# A target volume per atom among crystals that contain boron

Which of 11 crystals that contain boron has a volume per atom of 10.072 Å³, within 0.400 Å³, is determined by calculating the volume per atom for one candidate at a time with PET-MAD-S 1.6 in UPET.

The mean atomic mass is already known for each candidate and is listed below.

<table>
<tr><th>candidate</th><th>mean atomic mass (u)</th></tr>
<tr><td>ScB3N4 (Cm)</td><td>16.68</td></tr>
<tr><td>AlB2N3 (P3m1)</td><td>15.10</td></tr>
<tr><td>GaB4P2N3 (R3m)</td><td>21.69</td></tr>
<tr><td>Al2W2BC (Amm2)</td><td>74.08</td></tr>
<tr><td>InBAs2 (R3m)</td><td>68.87</td></tr>
<tr><td>Ga2BP3 (Cmc2_1)</td><td>40.53</td></tr>
<tr><td>NiPd7B4 (Cm)</td><td>70.57</td></tr>
<tr><td>AlB4P5 (R3m)</td><td>22.51</td></tr>
<tr><td>GaBAs2 (P-4m2)</td><td>57.59</td></tr>
<tr><td>CaB6 (Pm-3m)</td><td>14.99</td></tr>
<tr><td>BaB6 (Pm-3m)</td><td>28.88</td></tr>
</table>

For crystals that contain boron, earlier results indicate that the volume per atom is mostly larger where the mean atomic mass is higher. Candidates are chosen accordingly.

1. For AlB4P5, the first candidate, a volume per atom of 13.124 Å³ is obtained.
2. As the last value lies above the target, CaB6, with a lower mean atomic mass of 14.99 u, follows. It yields 10.052 Å³.

The crystal sought is thereby found, and no further candidates are examined.